The search covers 13 crystals that contain gallium. For each candidate, GPAW calculates the band gap with HSE06@PBE. The target is 2.198 eV, with a tolerance of 0.080 eV. Structure relaxation was done in a separate step with PBE.

The mean atomic mass of every candidate is already known and is listed below.

\begin{tabular}{lrr}
\hline
candidate & structure & mean atomic mass (u) \\
\hline
Al2Ga2InSb5 & Imm2 & 91.70 \\
InGaZnO4 & R3m & 44.85 \\
GaInN2 & Pmn2\_1 & 53.14 \\
Al3GaIn2Sb6 & C2 & 92.57 \\
GaAlSb2 & Cm & 85.06 \\
AlGaIn2S6 & P-6m2 & 51.87 \\
AlGaS3 & R32 & 38.58 \\
AlGa2P3 & I-4m2 & 43.23 \\
YGaN2 & R-3m & 46.66 \\
GaSbSe3 & Cc & 85.68 \\
AlGaAg2O4 & P-3m1 & 47.06 \\
Al2Ga5InAs8 & Cm & 69.80 \\
SrGaSiH & P3m1 & 46.61 \\
\hline
\end{tabular}

The choice of candidates is guided by earlier results for crystals that contain gallium. In these, the band gap is mostly smaller when the mean atomic mass is higher.

GaInN2 is calculated first. It gives 1.297 eV.

The value falls short of the target. A crystal with a lower mean atomic mass is chosen next: AlGaS3, at 38.58 u. It gives 2.155 eV.

The sought crystal has been found. No further candidates are checked.